The question addressed by these PBEsol calculations in ABINIT 10.8.3 is at which biaxial strain in the (11-20) plane the in-plane stress of GaBP2 (P3m1) equals 3.14 GPa, within a tolerance of 0.40 GPa. Runs can be performed at -1.6, -0.8, +0.8 and +1.6 %, and at no settings in between.

A first calculation at -0.8 % returns -1.99 GPa. At this point the result is too low. It is known that more stretching needs more tensile stress. This points the search toward +0.8 %, where the value is 2.25 GPa. Moving on in the same direction, the next run at +1.6 % yields 4.33 GPa, as the previous step was not large enough. Both neighbouring settings, +0.8 % and +1.6 %, miss the tolerance, although the target of 3.14 GPa lies between their results. The search therefore reports +0.8 % as the closest, with 2.25 GPa. Interpolating linearly between the two results gives an estimate of about +1.14 %.